This part of the report searches 10 crystals of three elements for one with a maximum zone-centre phonon frequency without LO shift of 1485.9 cm⁻¹, within 20.0 cm⁻¹, and the maximum zone-centre phonon frequency without LO shift of each candidate is calculated in turn with r2SCAN in VASP.

The mean nearest-neighbour distance of each candidate is already known from earlier calculations and is listed in the table below.

\begin{tabular}{lrr}
\hline
candidate & structure & mean nearest-neighbour distance (Å) \\
\hline
MnAlRu2 & Heusler & 2.58 \\
CaAlGe & P-6m2 & 2.73 \\
HfPdSi & half-Heusler & 2.61 \\
ScH2F & P4/mmm & 1.96 \\
HfWC & P3m1 & 2.19 \\
ScGa5N6 & P-4m2 & 1.97 \\
TaCdSe2 & P-6m2 & 2.68 \\
MnAuSb & half-Heusler & 2.78 \\
Ga3SbAs2 & I-4m2 & 2.50 \\
LaTaO4 & P2/c & 2.01 \\
\hline
\end{tabular}

Since earlier results for crystals of three elements show that a larger mean nearest-neighbour distance generally comes with a lower maximum zone-centre phonon frequency without LO shift, this was used as a guide in the search.

The first calculation was done for TaCdSe2, and the result is 273.8 cm⁻¹. This is too low, so the next candidate should have a smaller mean nearest-neighbour distance: ScH2F, with a mean nearest-neighbour distance of 1.96 Å, which gives 1493.2 cm⁻¹. This meets the target of 1485.9 cm⁻¹ within the tolerance, so the search ends with this crystal after two runs.